We want the pressure that brings the linear thermal expansion coefficient at 300 K of CdF2 (fluorite) to 10.7 ×10⁻⁶/K, with a tolerance of 0.4 ×10⁻⁶/K. To find it, we run calculations with PBEsol in Quantum ESPRESSO 7.5 at several settings. For this exercise, a calculation can be done at 0, 2.5, 5 and 10 GPa, but not in between or beyond these values.

The first run, at 5 GPa, gives 13.6 ×10⁻⁶/K. Since the result is too high and one point says nothing about the trend, we also try 2.5 GPa. This gives 15.7 ×10⁻⁶/K. From the last two results, a straight line suggests about 8.5 GPa. So we try 10 GPa, the nearest available setting. The result is 10.9 ×10⁻⁶/K. So 10 GPa is our answer, with 10.9 ×10⁻⁶/K. We reached it in three runs.